Volume per atom among crystals that contain gallium

Which of 9 crystals that contain gallium has a volume per atom of 13.259 Å³, within a tolerance of 0.500 Å³? To answer this, the volume per atom is computed for each candidate in turn with r2SCAN in VASP. For all candidates, the mean atomic mass is available beforehand and appears in the table that follows.

\begin{tabular}{lr}
\hline
candidate & mean atomic mass (u) \\
\hline
GaInS2 (R3m) & 62 \\
AlGa3SbP3 (Pmm2) & 56 \\
Al3Ga2As4P (Imm2) & 55 \\
GaInN2 (R3m) & 53 \\
LaGaO3 (cubic perovskite) & 51 \\
GaAl3As4 (Cm) & 56 \\
NaGaHg2Se3S (Cm) & 95 \\
AlGaIn2As2N2 (Pm) & 63 \\
Ga5Sb2As3 (R3m) & 82 \\
\hline
\end{tabular}

Earlier results for crystals that contain gallium show that those with a higher mean atomic mass mostly have a larger volume per atom, and this tendency guides the choice of candidates. The first calculation concerns NaGaHg2Se3S and yields a volume per atom of 27.164 Å³. Since the value exceeds the target, the search turns to a crystal with a lower mean atomic mass, namely GaInN2 (53 u). The result is 13.511 Å³. This crystal is therefore the one sought, and the search concludes.